# Target minimum direct gap for Pb2SeS (R-3m) through adjustment of the pressure

We want to find the pressure at which Pb2SeS (R-3m) has a minimum direct gap of 0.357 eV, give or take 0.007 eV. The runs use r2SCAN in GPAW 26.7.0. All structures used here were first relaxed with PBEsol. Keep in mind that calculations can be run only at 0, 0.5, 1 and 2 GPa, so the answer has to be one of these settings.

The first run, at 0 GPa, gives 0.492 eV. Because the first run already sat at the end of the range and came out too high, every remaining setting lies on one side of it. We therefore continued with 1 GPa and obtained 0.424 eV.

A straight line through the last two runs reaches the target at about 1.99 GPa. The nearest available setting is 2 GPa, which gives 0.358 eV. The result lies within the tolerance, which completes the search after three runs.